The question was which of 10 crystals that contain boron had a volume per atom of 30.1 Å³, within 0.5 Å³. The volume per atom was calculated for one candidate at a time with rVV10 in Quantum ESPRESSO 7.5. The candidates are listed below with their known mean atomic mass.

| candidate | mean atomic mass (u) |
|---|---|
| B3PN2 (P6_3/mmc) | 15.2 |
| BP (P6_3/mmc) | 20.9 |
| AlBP2 (P-6m2) | 24.9 |
| B2SbN (P-3m1) | 39.3 |
| Al2B2AsN3 (Pmm2) | 24.1 |
| BP (R-3m) | 20.9 |
| AlBAs2 (P-3m1) | 46.9 |
| AlBSb2 (P-6m2) | 70.3 |
| InB2PN2 (Cm) | 32.6 |
| AlBAs2 (P-6m2) | 46.9 |

Earlier results for crystals that contain boron showed that those with a higher mean atomic mass mostly had a larger volume per atom, and this guided the choice of candidates.

The calculation for B3PN2, the starting candidate, gave 11.6 Å³.

To raise the value, AlBSb2 was calculated next, its mean atomic mass being 70.3 u and thus higher. The result was 29.9 Å³.

This was the crystal sought, and the search ended after two runs.